**Target defect formation energy within point defects in crystals that contain antimony: candidate search**

Which of 15 point defects in crystals that contain antimony has a defect formation energy of 1.291 eV, within 0.090 eV? Candidates are calculated one after another with PET-OMAD-S+D3(BJ) in UPET.

Values of maximum shift of a host atom already calculated for the candidates are collected in the following table.

<table>
<tr><th>candidate</th><th>crystal structure</th><th>defect</th><th>max. shift of a host atom (Å)</th></tr>
<tr><td>BiSb3Te5Se</td><td>–</td><td>Sb vacancy (site 3 of 3), sheet, cell of 19 atoms</td><td>2.424</td></tr>
<tr><td>GaB3SbAs3</td><td>Pmm2</td><td>B vacancy (site 2 of 3), cell of 31 atoms</td><td>0.170</td></tr>
<tr><td>BiSbTe2Se</td><td>R3m</td><td>Sb-on-Se antisite, cell of 35 atoms</td><td>0.058</td></tr>
<tr><td>Sb2As2Te3Se3</td><td>R3m</td><td>Te vacancy (site 1 of 3), cell of 29 atoms</td><td>0.144</td></tr>
<tr><td>GaSb</td><td>wurtzite</td><td>Ga vacancy, cell of 35 atoms</td><td>0.449</td></tr>
<tr><td>Ga2SbAs</td><td>P-4m2</td><td>As vacancy, cell of 31 atoms</td><td>0.579</td></tr>
<tr><td>GaIn3Sb4</td><td>Amm2</td><td>Ga vacancy, cell of 31 atoms</td><td>0.530</td></tr>
<tr><td>NaSbTeSe</td><td>Pmn2_1</td><td>Na vacancy, cell of 31 atoms</td><td>0.140</td></tr>
<tr><td>Al3Ga2Sb5</td><td>R3m</td><td>Al vacancy (site 1 of 3), cell of 29 atoms</td><td>0.639</td></tr>
<tr><td>InAlSb2</td><td>I-42d</td><td>In vacancy, cell of 31 atoms</td><td>0.522</td></tr>
<tr><td>BiSb3Te4S2</td><td>R3m</td><td>Te vacancy (site 3 of 4), cell of 29 atoms</td><td>0.394</td></tr>
<tr><td>BiSb3Te6</td><td>R3m</td><td>Te vacancy (site 4 of 6), cell of 29 atoms</td><td>0.175</td></tr>
<tr><td>Sb2Te2Se</td><td>R-3m</td><td>Se-on-Sb antisite, +2% biaxial strain in the (0001) plane, cell of 35 atoms</td><td>0.129</td></tr>
<tr><td>Sb4Te3Se3</td><td>Cm</td><td>Sb vacancy (site 3 of 4), cell of 29 atoms</td><td>0.279</td></tr>
<tr><td>AlGaInSb3</td><td>P3m1</td><td>Al-on-Ga antisite, cell of 24 atoms</td><td>0.014</td></tr>
</table>

Among point defects in crystals that contain antimony, a larger maximum shift of a host atom has mostly been found together with a higher defect formation energy in earlier calculations, and the search is guided accordingly.

1. The Sb-on-Se antisite in BiSbTe2Se is calculated first, giving 0.579 eV.
2. This is too low, so a crystal with a larger maximum shift of a host atom is taken next: the As vacancy in Ga2SbAs, with 0.579 Å. It gives 2.720 eV.
3. A straight line through the last two results puts the target at a maximum shift of a host atom of about 0.231 Å. The Sb vacancy in Sb4Te3Se3 comes nearest among those left (0.279 Å) and gives 1.239 eV.

This crystal is therefore the one that was sought, and the search ends.